Here is how I found the share of O replaced by Se at which PdO (P4_2/mmc) has a mean nearest-neighbour distance of 2.2745 Å, to within 0.0200 Å. All runs were done with MACE-MPA-0 in MACE. Runs are possible only at 0, 25, 50, 75 and 100 %, so that is the set of settings to choose from.

My starting point was 100 %, and the result there was 2.4840 Å. Because the run at the end of the range already gave too high a value, the remaining candidates all lay on one side of it. Of those, 75 % was next, and it gave 2.2804 Å. Since this lies within the tolerance, the search was complete after two runs.